Using SevenNet-l3i5 in SevenNet 0.13.0, we calculate the volume per atom of MnGeO3 (R-3) at several values of the pressure until it reaches 10.9 Å³, within 0.1 Å³. Here the available settings are 0, 5, 10, 15 and 20 GPa, and results exist for no others.

The first run, at 15 GPa, gives 10.1 Å³. We know that pressure lowers the volume per atom. With the value so far too low, this tells us to continue with 10 GPa, and that run yields 10.4 Å³. The linear estimate from the last two runs is about 1.7 GPa, so the next run is at the nearest available setting, 0 GPa. It gives 10.9 Å³. This is within the tolerance, so the search ends here after three runs.